Finding the share of Cl replaced by Br at which CuCl (zinc blende) reached a chosen bulk modulus

I wanted to know at which share of Cl replaced by Br the bulk modulus of CuCl (zinc blende) would come to 60.50 GPa, within 0.40 GPa. This was worked out with PBEsol calculations in GPAW. Runs were possible only at the settings 0, 25, 50, 75 and 100 %, so the calculations were limited to these values.

The first setting tried was 75 %, and the result was 56.20 GPa. The value was below the target. Since one run could not show the direction, a second run was made at 50 %, which gave 58.24 GPa. A linear estimate from the last two runs put the target at about 22 %. The closest setting available was 25 %, and the run there gave 60.42 GPa. This was within the tolerance of the target, so the search ended.